## Screening crystals that contain manganese for a wanted mean nearest-neighbour distance

Target: a mean nearest-neighbour distance of 2.656 Å, within 0.030 Å, for one of 11 crystals that contain manganese. Calculations are done one at a time with revPBE in SIESTA.

For each candidate the table gives the mean atomic mass, which is known beforehand.

| candidate | structure | mean atomic mass (u) |
|---|---|---|
| CaMg4Mn | P-6m2 | 32 |
| MnPt3 | Cu3Au type | 160 |
| TiMn2Mo | Heusler | 63 |
| Mn3AlC | Pm-3m | 41 |
| MnFeF4 | Cmmm | 31 |
| CaMnO3 | Pnma | 29 |
| MnNi3 | Cu3Au type | 58 |
| MnCd3O4 | P4/mmm | 57 |
| Mn4CdO8 | C2/m | 35 |
| MnAs2O6 | P-31m | 33 |
| Mn4ZnO8 | C2/m | 32 |

For crystals that contain manganese, earlier results link a higher mean atomic mass with a larger mean nearest-neighbour distance in most cases. Candidates are picked with this in mind.

For Mn4ZnO8, taken first, the mean nearest-neighbour distance is 1.962 Å.

The result is below target. Next comes TiMn2Mo, whose mean atomic mass is higher at 63 u, and it gives 2.593 Å.

The result lies below the target. The next candidate therefore has a higher mean atomic mass: MnPt3, at 160 u, which gives 2.793 Å.

After three runs, still no crystal found. Target: 2.656 Å. Going by the results and the search rule, the mean atomic mass of the wanted crystal should lie between 63 u and 160 u. None of the remaining candidates lies there. The nearest result was that of TiMn2Mo, 2.593 Å.